# Finding the biaxial strain in the (010) plane that gives SnSiO4 (Cmmm) a target density

Target: a density of 5.793 g/cm³ for SnSiO4 (Cmmm), within 0.020 g/cm³. I vary the biaxial strain in the (010) plane and calculate with PBEsol, using VASP. My choice is limited to -1.5, -0.75, 0, +0.75 and +1.5 %.

I start at +1.5 %. It gives 5.709 g/cm³.

Current result: too low. Because stretching a crystal usually lowers its density, the next setting is 0 %. It gives 5.862 g/cm³.

A straight line through the last two runs reaches the target at about +0.68 %. The nearest setting available is +0.75 %, which gives 5.785 g/cm³.

This result is within the tolerance, so no further runs are needed.